Screening of films with (100) faces by ionisation energy

An ionisation energy of 6.8 eV, within 0.1 eV, was sought among 14 films with (100) faces by calculating one candidate at a time with HSE06@PBE in GPAW. The structures used had been relaxed beforehand with PBE.

The band gap of each candidate, as known from earlier calculations, is listed in the following table.

| candidate | crystal structure | film | band gap (eV) |
|---|---|---|---|
| Si2Sn(100) | I-4m2 | 4.1 Å, H-capped | 2.05 |
| As2Te3(100) | C2/m | 13.9 Å | 0.88 |
| Si5Ge(100) | I-4m2 | 7.8 Å, H-capped | 1.90 |
| AlGa4P5(100) | Imm2 | 7.8 Å | 2.03 |
| ZnSnO3(100) | C2/m | 19.0 Å | 2.24 |
| HfSnO4(100) | Cmmm | 13.7 Å | 2.98 |
| SiO2(100) | P4_12_12 | 5.1 Å | 7.53 |
| Al5P4N(100) | Imm2 | 5.6 Å | 1.17 |
| Al2InP3(100) | Cmc2_1 | 6.0 Å | 2.04 |
| AlGaS3(100) | C2/m | 22.7 Å | 2.42 |
| Al2GaP2N(100) | I-4m2 | 3.7 Å | 2.28 |
| ZrSiO4(100) | I-4m2 | 5.6 Å | 4.99 |
| CsLiTeO4(100) | I-4 | 6.0 Å | 4.92 |
| AlGa2SbP2(100) | I-4m2 | 8.1 Å | 1.29 |

For films with (100) faces, earlier results indicate that the ionisation energy is mostly higher where the band gap is larger. This was taken into account when the candidates were chosen.

1. The first candidate is ZrSiO4(100), whose ionisation energy was calculated as 7.1 eV.
2. This result is too high, so a candidate with a smaller band gap was taken next: CsLiTeO4(100), with a band gap of 4.92 eV. It gave 7.7 eV.
3. The result for CsLiTeO4(100) moved away from the target, contrary to the rule of thumb, so the band gap does not alone determine the outcome. The search was continued. A crystal with a smaller band gap was needed after this high value, and HfSnO4(100), at 2.98 eV, was calculated, giving 8.7 eV.
4. Against the rule of thumb, HfSnO4(100) led away from the target. The band gap is thus not the sole factor, and further candidates were considered. A crystal with a smaller band gap was needed after this high value, and As2Te3(100), at 0.88 eV, was calculated, giving 5.1 eV.
5. The two most recent results, joined by a straight line, point to a band gap of roughly 1.87 eV. Si5Ge(100), with 1.90 eV, is the nearest remaining candidate, and its calculation gave 5.1 eV.
6. A crystal with a larger band gap was needed after this low value, and AlGaS3(100), at 2.42 eV, was calculated, giving 6.8 eV.

With this, the sought crystal was found after six runs in total.